# Crystals that contain bromine: selection of a crystal with a given maximum zone-centre phonon frequency without LO shift

Among 10 crystals that contain bromine, a crystal with a maximum zone-centre phonon frequency without LO shift of 327.29 cm⁻¹ ± 20.00 cm⁻¹ is sought. Candidates are calculated one after another using MACE 0.3.16 at the MACE-MPA-0 level. The table below lists the bulk modulus of the candidates, as determined in earlier calculations.

```
candidate                   bulk modulus (GPa)
CsPbBr3 (cubic perovskite)                  21
SbBrO2 (P4/mmm)                             76
CaCdAsBr (P-6m2)                            39
Ta4BrN (P4mm)                               81
SrPBr (I4mm)                                16
Ag3I2Br (P-3m1)                             36
RbScPBr (R3m)                               37
CsGeI2Br (P4/mmm)                           20
Li3Ag2BrCl4 (R3m)                           23
InSb2BrO4 (P4/mmm)                          70
```

The choice of candidates is guided by earlier results for crystals that contain bromine, in which a higher bulk modulus mostly goes with a higher maximum zone-centre phonon frequency without LO shift. The search begins with Li3Ag2BrCl4, giving 397.13 cm⁻¹. As the last result is too high, SrPBr, with a lower bulk modulus (16 GPa), was calculated next and gave 330.03 cm⁻¹. This is within the tolerance of the target, so this crystal is the one sought, and the search was ended after two runs.